## Biaxial strain in the (100) plane required for a given density in Zn3CdSe4 (Pmm2)

Task: find the biaxial strain in the (100) plane at which Zn3CdSe4 (Pmm2) has a density of 5.02 g/cm³ (tolerance 0.01 g/cm³). Calculations are run with PBE in VASP 6.6.1. Runs are possible only at the following settings: 0, +1.2, +2.4 and +3.6 %.

At 0 %, 5.18 g/cm³ is obtained. The value so far is too high. Since stretching a crystal usually lowers its density, the next setting was taken on the side this indicates: +2.4 %, which gave 5.02 g/cm³. At +2.4 %, 5.02 g/cm³ lies within the tolerance. The search ends after two runs.